### The biaxial strain in the (001) plane at which GaIn3P4 (Cm) attains a prescribed strain normal to the plane

The strain normal to the plane of GaIn3P4 (Cm) is to be brought to -0.53 %, within 0.10 %, by choosing the biaxial strain in the (001) plane. Calculations use PBE in VASP. Only the settings -1.5, -0.75, +0.75 and +1.5 % are available for calculation.

The first run, at -1.5 %, gives 1.18 %.

The last result was too high. The relevant physical fact is that a crystal that is stretched in a plane usually gets thinner across it. Accordingly, -0.75 % was chosen next. This run gave 0.59 %.

Drawing a straight line through the last two runs gives about +0.67 %. At +0.75 %, the nearest available setting, the result is -0.58 %.

The deviation from -0.53 % is within the tolerance. In total, the search took three runs.